## Which of the crystals that contain lead has the wanted formation energy

The formation energy of 11 crystals that contain lead is not yet known. One with -2.722 eV/atom, within 0.100 eV/atom, is wanted. They are calculated one at a time with PBE in the unnamed code. The candidates and their mean nearest-neighbour distances from earlier calculations are listed in the table.

| candidate | structure | mean nearest-neighbour distance (Å) |
|---|---|---|
| SrTi2PbO6 | Imm2 | 2.013 |
| SrPb2Cl6 | I4/mmm | 2.792 |
| BaTi2PbO6 | Imm2 | 2.017 |
| Cd3Pb3Te5S | Pmmm | 3.071 |
| BaSrPb2O6 | P4/mmm | 2.329 |
| Cs2LiPb3I9 | P-3m1 | 3.396 |
| SrPbBi4O8 | Amm2 | 2.339 |
| TiCo6Si3Pb3 | P3m1 | 2.476 |
| SrLi2PbN2 | Fmmm | 2.170 |
| SrSn2PbO6 | Pmm2 | 2.173 |
| Na8Li3InPb4 | P-6m2 | 3.167 |

The candidates are crystals that contain lead. In earlier results for such crystals, a larger mean nearest-neighbour distance mostly went with a higher formation energy. This rule guides the search.

The search starts with SrLi2PbN2. The result is -0.153 eV/atom.

The value is too high. So the next pick is SrTi2PbO6, whose mean nearest-neighbour distance is smaller, at 2.013 Å. It gives -2.716 eV/atom.

This is the crystal that was sought. The search ends.